**Matching a set volume per atom within crystals that contain oxygen**

The search covers 13 crystals that contain oxygen and seeks a volume per atom of 12.629 Å³, within 0.200 Å³, using r2SCAN+rVV10 in the unnamed code for one candidate after another. Each candidate comes with a known mean atomic mass, given below.

```json
[
  {"candidate": "SrGeO3 (R32)", "mean atomic mass (u)": 42},
  {"candidate": "Si3GeSn4O16 (Imm2)", "mean atomic mass (u)": 37},
  {"candidate": "ZnCdO2 (P3m1)", "mean atomic mass (u)": 52},
  {"candidate": "HfTiO4 (Pmmn)", "mean atomic mass (u)": 48},
  {"candidate": "AlGaO3 (cubic perovskite)", "mean atomic mass (u)": 29},
  {"candidate": "MgMn2O8 (P-3m1)", "mean atomic mass (u)": 24},
  {"candidate": "WMo2O9 (Cmmm)", "mean atomic mass (u)": 43},
  {"candidate": "BaSrZrSnO6 (F-43m)", "mean atomic mass (u)": 53},
  {"candidate": "SrEu3O4 (Pm-3m)", "mean atomic mass (u)": 76},
  {"candidate": "SrBi2O6 (P-31m)", "mean atomic mass (u)": 67},
  {"candidate": "ZrSn2Pb3O9 (P-3m1)", "mean atomic mass (u)": 73},
  {"candidate": "Ba5SrGaBiO2 (Pmm2)", "mean atomic mass (u)": 108},
  {"candidate": "ZnMoO4 (I4_1/a)", "mean atomic mass (u)": 38}
]
```

Earlier results for crystals that contain oxygen show that those with a higher mean atomic mass mostly have a larger volume per atom. This guides the choice of candidates.

1. The first result, for WMo2O9, is 14.827 Å³.
2. The value is too high, so ZnMoO4, with a lower mean atomic mass of 38 u, comes next and gives 10.934 Å³.
3. The value is too low, so SrGeO3, with a higher mean atomic mass of 42 u, comes next and gives 12.564 Å³.

The crystal therefore fits the target, which ends the search.